# Thickness of a film with (100) faces as a handle on the mean nearest-neighbour distance of YSc4N5 (C2/m)

At which thickness of a film with (100) faces does the mean nearest-neighbour distance of YSc4N5 (C2/m) come to 2.0993 Å, within 0.0060 Å? Calculations with PET-OMat-S+D3(BJ) in UPET answer this. The settings that can be run are 4.7, 9.4, 14.1 and 18.8 Å, and nothing in between.

Starting at 4.7 Å, the result is 2.0416 Å. Since the starting setting was an extreme one and its result came out too low, the search can only move in one direction. Trying 9.4 Å gives 2.1034 Å. The target of 2.0993 Å is now met within the tolerance, and the search is complete.